## Finding the right effective hole mass among crystals that contain copper

We looked among 9 crystals that contain copper for one whose effective hole mass came to 1.707 mₑ, within 0.060 mₑ, calculating one candidate after another with PBEsol in ABINIT.

Below are the candidates together with their minimum direct gap, as found in earlier calculations.

```
candidate	structure	minimum direct gap (eV)
NaCuH2Se2	C2	2.1
NaCuH2O2	C2	2.2
NaCuH2S2	C2	2.6
Cu3AgO2	R-3m	0.8
NaCu3O2	R-3m	1.3
LiCuO	Cmme	1.2
Al2CuAgSe4	I-4	0.9
Cu2AgI3	I-4m2	1.0
LuCuNCl	P3m1	2.0
```

Earlier results for crystals that contain copper showed that those with a larger minimum direct gap mostly had a larger effective hole mass, and this guided the choice.

NaCuH2Se2 was calculated first. Its effective hole mass came to 1.154 mₑ. Too low, and the search moved to a larger minimum direct gap, choosing NaCuH2S2 (2.6 eV), which gave 1.670 mₑ. This crystal met the target, and the search ended there.